To find the pressure at which LaPd3B (Pm-3m) has a volume per atom of 16.9 Å³ (within 0.1 Å³), I ran a series of LAK calculations with VASP 6.6.1. Keep in mind that the available settings are limited to 0, 4, 8 and 16 GPa.

A first calculation at 0 GPa comes out at 18.0 Å³.

The value so far is too high, and since pressure lowers the volume per atom, the next setting to try is 8 GPa, which gives 16.9 Å³. The result is within the tolerance, which ends the search after two runs.